We wish to determine the biaxial strain in the plane normal to [001] for which SnS2 (CdI2 type) has a volume per atom of 21.20 Å³, allowing a tolerance of 0.02 Å³. Each trial is a calculation with PBEsol, carried out in the unnamed plane-wave code. Calculations are available only at the following settings: -4.91, -2.67, 0, +0.57 and +1.06 %.

The first run, at +1.06 %, gives 21.36 Å³. Because stretching a crystal usually gives it more volume, a result that is too high tells us on which side of the current setting to look. The next run uses 0 % and yields 21.15 Å³. Between 0 % and +1.06 % the target must be crossed. Accordingly we calculate at +0.57 % and find 21.26 Å³. Between the neighbouring settings 0 % and +0.57 % the result passes through the target value 21.20 Å³, but neither setting brings it within the tolerance. The best available choice is 0 %, which gives 21.15 Å³. A linear estimate between the two results places the target near +0.26 %.